# Biaxial strain in the (001) plane as a handle on the minimum direct gap of Al2Os (I4/mmm)

In this exercise, the biaxial strain in the (001) plane is varied until the minimum direct gap of Al2Os (I4/mmm) lies within 0.010 eV of 1.273 eV. The minimum direct gap is calculated with PBE in the unnamed plane-wave code. Runs can only be set up at the following settings: -1.6, -0.8, 0, +0.8 and +1.6 %.

We start at 0 % and obtain 1.208 eV.
The value is too low. One run alone does not tell the direction, so we try −1.6 % next and get 1.325 eV.
Drawing a straight line through the last two results gives an estimate of about −0.89 %. We run at −0.8 %, the nearest available setting, and get 1.268 eV.
Since this is within the tolerance, no further runs are needed. In total the search took three runs.

To summarise, the next table shows all of these runs in the order they were performed.

```
strain (%)  minimum direct gap (eV)
0                             1.208
−1.6                          1.325
−0.8                          1.268
```